A search was made for the pressure that brought the minimum optical phonon frequency of CeCu2Si2 (I4/mmm) to 92 cm⁻¹, within 1 cm⁻¹, using calculations with MACE-MPA-0 in MACE. Runs were possible only at the following settings: 0, 4, 8 and 12 GPa.

At 0 GPa, the initial calculation yielded 78 cm⁻¹. Because the opening run sat at an extreme of the range and its result fell short of the target, the search continued from the one side left open. Setting 8 GPa was tried next and yielded 92 cm⁻¹. This met the target of 92 cm⁻¹ within the tolerance, and no further runs were made.